### SbI3Cl8 (P-1): which share of Cl replaced by F gave the formation energy we were after

We wanted to find the share of Cl replaced by F at which SbI3Cl8 (P-1) had a formation energy of -1.816 eV/atom, give or take 0.060 eV/atom. For that we ran r2SCAN+D3(BJ)-ATM in the unnamed code. Only the settings 0, 37.5, 87.5 and 100 % are admissible for the calculations.

We opened with a run at 37.5 %. It returned -1.059 eV/atom. That was too high, and from one run we could not tell which way to move, so we ran a second one at 87.5 %. It gave -1.627 eV/atom.

We were moving the right way without getting there yet, so we pushed on to 100 % and got -1.788 eV/atom. This result was close enough to the target of -1.816 eV/atom, and the search ended after three runs.